The search covers 12 crystals that contain yttrium, with a target band gap of 4.20 eV and a tolerance of 0.20 eV. The band gap of one candidate at a time is calculated with SCAN in VASP. The geometries used here had been relaxed with r2SCAN.

For every candidate, the mean atomic mass is known in advance, as listed here.

```
candidate,mean atomic mass (u)
YScN2 (P4/nmm),40
Y2Mg3Ag5 (Amm2),79
YSc2AlO6 (R32),30
LaYIn2O6 (P4/mmm),55
LuYO3 (P3m1),62
Y3InP3N (P4/mmm),61
Y2Sc2InN5 (C2/m),45
Y2Si2O7 (C2/m),31
Y3InP4 (Pm-3m),63
YNi3 (R-3m),66
LaYPt4Si4 (Cmmm),112
LuYSc2O6 (R32),45
```

Earlier results for crystals that contain yttrium show that a higher mean atomic mass mostly comes with a smaller band gap. This trend guides the choice of candidates.

For Y3InP3N, the first candidate, the band gap comes out as 0.00 eV. The value lies below the target, so YSc2AlO6, whose mean atomic mass is lower at 30 u, is calculated next. It gives 4.09 eV. YSc2AlO6 meets the target with 4.09 eV, after two runs.